For Li3Ag3Sn2 (R3m), the strain along [1-100] under uniaxial stress giving a transverse strain of 1.123 % (within 0.100 %) is determined by CHGNet 0.3.0 calculations in the chgnet package. Runs can be made at -1, -0.5, +0.5 and +1 % and at no other settings.

The first run, at -0.5 %, gives 0.849 %. Because a crystal that is stretched in one direction usually shrinks across it, a value that is too low points to the next setting, -1 %. It gives 1.153 %.

This lies within the tolerance, and the search is complete. Between the runs, the interpolated setting for exactly 1.123 % is about -0.951 %.